Which share of S replaced by Se brings La2S2O (Pnma) to the wanted lattice parameter c?

At which share of S replaced by Se does the lattice parameter c of La2S2O (Pnma) come to 7.150 Å, within 0.010 Å? We run PBEsol calculations in VASP to find out. At present the workflow accepts just the settings 0, 12.5, 50, 75 and 100 %.

At 100 %, the first calculation yields 7.281 Å. At the outermost setting the first run gives a value that is too high. The remaining candidates all lie on one side, and the next run, with 75 %, gives 7.194 Å.

We keep the direction and extend the step to 50 %. The result is 7.152 Å. This falls within the tolerance, which completes the search in three runs.